The question is at which pressure the lattice parameter a of W3Mo5N8 (P-3m1) reaches 2.8332 Å, within 0.0020 Å. We answer it with vdW-DF-C09 calculations in SIESTA. Keep in mind that the calculations are available at 0, 3, 6 and 12 GPa and at no other settings.

The first run, at 0 GPa, gives 2.8424 Å. At this point the result is too high. It is known that pressure usually shortens the lattice parameters. Following that, the next run uses 6 GPa, and the value there is 2.8272 Å. A straight line through the last two runs reaches the target at about 3.6 GPa. The nearest available setting is 3 GPa, which gives 2.8346 Å. This falls inside the tolerance, so no further runs are needed. In total the search took three runs.